Target: a net spin moment per atom of 0.86 μB, within 0.04 μB, among 12 films that contain boron. Each candidate is calculated separately with LDA in SIESTA. The geometries used here were relaxed with PBEsol first.

For each candidate, the density of states near the Fermi level from earlier calculations is as follows.

| candidate | crystal structure | film | DOS within 0.2 eV of the Fermi level (states/eV per atom) |
|---|---|---|---|
| MnFe2Ni3B6(010) | – | 9 Å, Mn at the surface | 0.450 |
| Mn2Al3B10(10-11) | – | 10 Å, Mn at the surface | 0.341 |
| FeB4(010) | Pnnm | 7.9 Å | 0.350 |
| FeNiB(010) | Ima2 | 5.0 Å | 0.978 |
| MnCoMoB4(001) | – | 12 Å, Mn at the surface | 0.460 |
| Co3B(100) | Pnma | 7.6 Å | 1.071 |
| Fe3NiB2(110) | Fmm2 | 7.2 Å | 0.753 |
| FeCoMoB4(001) | – | 12 Å, Fe at the surface | 0.402 |
| FeB(001) | Pnma | 7.9 Å | 0.721 |
| Co2B(101) | I4/mcm | 4.8 Å | 1.285 |
| FeCoB(110) | Fmmm | 3.5 Å | 0.911 |
| Fe2MoB4(001) | Immm | 12.5 Å | 0.579 |

Earlier results for films that contain boron show that those with a higher density of states near the Fermi level mostly have a larger net spin moment per atom as well. That guides which candidate to try. Candidate 1 is MnCoMoB4(001), with a net spin moment per atom of 0.10 μB. The result is below the target, so the next candidate should have a higher density of states near the Fermi level. FeNiB(010) has 0.978 states/eV per atom and comes out at 0.81 μB. A straight line through the last two results puts the target at a density of states near the Fermi level of about 1.014 states/eV per atom. Among the remaining candidates, Co3B(100) comes nearest, at 1.071 states/eV per atom. It gives 0.84 μB. That is the one. Finished after three runs.